Target: a Young's modulus of 38.8 GPa within 0.8 GPa for NaCl (rock salt). Variable: share of Cl replaced by I. Calculations: PBEsol, VASP 6.6.1. Given: calculations can be carried out at 0, 25, 75 and 100 % and at no intermediate or further setting.

The first run is at 100 % and gives 23.9 GPa. Since the first run already sat at an end of the range and came out too low, every remaining candidate lies on one side of it. Next: 75 %. Result: 25.1 GPa. Continuing in the same direction, to 25 %: 31.8 GPa. Right direction, too short. Next run at 0 %: 39.3 GPa. 39.3 GPa at 0 % is within the tolerance. Search finished after four runs.